This section looks for the share of S replaced by Se that brings the mean nearest-neighbour distance of ZrHf3S8 (single layer) to 2.66 Å within 0.01 Å. Each run is an r2SCAN calculation in GPAW 26.7.0. The available settings are 0, 12.5, 62.5, 75 and 100 %. Nothing in between can be computed.

We start at 75 % and get 2.62 Å. That is too low. One run does not tell us which way to go, so we make a second run at 100 %, which gives 2.68 Å. Between 75 % and 100 % there is no further setting to try, and neither of them lands within the tolerance of the target. Of the two, 100 % comes closest with 2.68 Å. If we draw a straight line between the results, 2.66 Å is reached at about 92 %.